There are 15 films with (11-20) faces to choose from, and the target is an electron affinity of 4.260 eV, within 0.080 eV. Each candidate gets its own PBE calculation in GPAW. As a starting point, here is the mean nearest-neighbour distance of each candidate from earlier calculations.

\begin{tabular}{lrrr}
\hline
candidate & crystal structure & film & mean nearest-neighbour distance (Å) \\
\hline
MgZnSe2(11-20) & R3m & 6.2 Å & 2.46 \\
GaIn2SbAs2(11-20) & P3m1 & 4.4 Å & 2.57 \\
CdSnS3(11-20) & R-3 & 13.2 Å & 2.50 \\
AlGa2As3(11-20) & P3m1 & 10.2 Å & 2.47 \\
Al3SbAsP(11-20) & P3m1 & 8.2 Å & 2.45 \\
Zn3TeSeS(11-20) & P3m1 & 6.1 Å & 2.40 \\
LiNbS3(11-20) & R3c & 6.3 Å & 2.33 \\
KTiS2(11-20) & R-3m & 5.5 Å & 2.57 \\
LiGaSe2(11-20) & R3m & 10.1 Å & 2.39 \\
GaInSbAs(11-20) & R3m & 4.4 Å & 2.55 \\
AlInAsP(11-20) & R3m & 8.2 Å & 2.45 \\
Al2TeC(11-20) & R3m & 11.0 Å & 2.11 \\
K4BeAsP(11-20) & R3m & 5.7 Å & 2.63 \\
SnPb2TeS2(11-20) & P3m1 & 4.3 Å & 2.73 \\
Si6GeC(11-20) & P3m1 & 7.4 Å & 2.17 \\
\hline
\end{tabular}

Guided by earlier results for films with (11-20) faces, the search relies on the finding that those with a larger mean nearest-neighbour distance mostly show a smaller electron affinity. First up is GaInSbAs(11-20), with a result of 3.776 eV. To bring the value up, a crystal with a smaller mean nearest-neighbour distance is chosen: AlGa2As3(11-20), at 2.47 Å. It gives 4.231 eV. That matches the target of 4.260 eV, so this crystal is the one sought.